The task is to find, among 16 crystals that contain scandium, a crystal whose band gap is 1.8 eV. A deviation of 0.2 eV is allowed. The calculations use LDA in VASP, one crystal after another. Each candidate's volume per atom is known from earlier calculations and is shown in the table.

```
candidate       structure  volume per atom (Å³)
LaSc3C              Pm-3m                19.775
Sc2CdS4               I-4                24.501
Sc2AlIn2N5            R3m                10.911
Sc2Ru2AsP             P-6                14.950
LuScAl2O6           I-42m                 9.313
ScAlGaN3             Imm2                 9.496
ScTi6Nb             P-6m2                16.916
LuScAl2O6           P-3m1                10.459
ScBiO3               P3m1                12.759
ScZrPb2              Pmmm                22.637
LuScAs2O8           I-4m2                11.799
Sc2InN3              P3m1                14.269
ScAlO3                R3c                 9.499
LaScAl2O6             R32                 9.950
ScAl6Ga3In2P12         P1                21.123
Sc2HfFe            P4/mmm                17.633
```

What do earlier results tell us? For crystals that contain scandium, the band gap is mostly smaller when the volume per atom is larger. We pick candidates with this in mind.

First we calculate LuScAl2O6 (P-3m1). This gives 4.1 eV.

The result lies above the target. So we turn to Sc2HfFe, which has a larger volume per atom of 17.633 Å³. Its value is 0.0 eV.

A linear estimate from the last two results gives a volume per atom of about 14.483 Å³. Among the crystals left, Sc2InN3 is nearest, at 14.269 Å³. There we get 1.8 eV.

This crystal is the one we were looking for.